## Which of the crystals of space group P3m1 that contain sulfur has the wanted elastic constant C33

The question was which of these 11 crystals of space group P3m1 that contain sulfur has an elastic constant C33 of 123.3 GPa, give or take 2.0 GPa. I ran the candidates one by one with PBEsol in the unnamed code.

From earlier calculations, the candidates have the following mean nearest-neighbour distances.

```
candidate   mean nearest-neighbour distance (Å)
MgCu3Se2S2                                 2.28
Zn4SeS3                                    2.33
BeCd5Se3S3                                 2.46
Hg4SeS3                                    2.56
Hg6SeS5                                    2.55
Hg4Te2SeS                                  2.67
TaMoCS                                     2.29
Zn3HgSe2S2                                 2.38
MgZnCd2S4                                  2.43
Mg2Cd4SeS5                                 2.50
Cd4SeS3                                    2.53
```

Earlier results help here. For crystals of space group P3m1 that contain sulfur, those with a larger mean nearest-neighbour distance mostly show a lower elastic constant C33. So the mean nearest-neighbour distance guides the search.

Mg2Cd4SeS5 came first, with a result of 92.8 GPa.

That falls short. A crystal with a smaller mean nearest-neighbour distance should help, so I ran BeCd5Se3S3, whose mean nearest-neighbour distance is 2.46 Å. It gave 107.6 GPa.

From the last two results, a linear estimate suggests a mean nearest-neighbour distance of about 2.42 Å. So I ran MgZnCd2S4, whose mean nearest-neighbour distance of 2.43 Å is closest. That gave 107.1 GPa.

MgZnCd2S4 went the wrong way, despite the rule of thumb. Mean nearest-neighbour distance clearly isn't the whole story. The search continued. To bring the value up, a smaller mean nearest-neighbour distance was needed. Zn3HgSe2S2, at 2.38 Å, was calculated and returned 122.3 GPa.

This one fits, so I stopped here.